## The effective electron mass of crystals that contain oxygen: selecting a candidate with a desired value

Among 12 crystals that contain oxygen, a crystal is sought with an effective electron mass of 0.532 mₑ, within a tolerance of 0.040 mₑ. The effective electron mass of each candidate is calculated in turn with PBEsol, using the unnamed code. The minimum direct gap of each candidate is known from earlier calculations and is listed below.

```
candidate,structure,minimum direct gap (eV)
Ag4SO,P-43m,0.80
YInCO,P6_3mc,1.14
GeSO3,P2_1/m,3.17
KAgO,I4/mmm,1.69
Ba2ZrTiO6,Fm-3m,2.39
Nb2MoO8,Cmm2,1.74
CsLiTaNbO6,R3m,2.80
Al3Si5N9O,Pbcm,1.62
La2YScO6,P2_1/c,4.21
LaCuO2,P6_3/mmc,2.40
BaSnP2O8,C2/m,4.04
SrSc2HfO6,Imm2,3.89
```

Among crystals that contain oxygen, a larger minimum direct gap has in earlier results mostly gone together with a larger effective electron mass. The search draws on this tendency.

The search begins with SrSc2HfO6, whose effective electron mass is calculated to be 1.319 mₑ.

The result lies above the target. A candidate with a smaller minimum direct gap is therefore selected, namely Al3Si5N9O, at 1.62 eV, and its calculation yields 0.331 mₑ.

On a linear estimate, the target should be met at a minimum direct gap near 2.08 eV. Ba2ZrTiO6, with a minimum direct gap of 2.39 eV, is the nearest of the remaining crystals and gives 0.591 mₑ.

Being too high, this value points to a crystal with a smaller minimum direct gap. Nb2MoO8, with 1.74 eV, is calculated next and gives 1.240 mₑ.

With Nb2MoO8, the result moves away from the target, in contrast to what the rule of thumb suggests. Since the minimum direct gap is clearly not decisive by itself, the search is continued. To lower the result, the search moves to a smaller minimum direct gap, selecting KAgO (1.69 eV). The value obtained is 0.546 mₑ.

The result matches the target of 0.532 mₑ, so this crystal is the one sought.